Here the question is at which shear strain ε_xz the band gap of ZnSiP2 (chalcopyrite) comes to 1.08 eV (within 0.01 eV). Calculations with LDA in the unnamed plane-wave code provide the answer. Runs are available at 0, +0.4, +0.8, +1.2, +1.6 and +2 % and at no other settings.

Our first calculation was done at +1.2 %. It yields 1.05 eV. This is too low. We needed a second point to see which direction helps and chose 0 %, which gives 1.11 eV.

Between 0 % and +1.2 % the result passes the target. A run at +0.8 %, within that range, gives 1.08 eV. That result lies within the tolerance, and no further runs were needed. The search took three runs in total.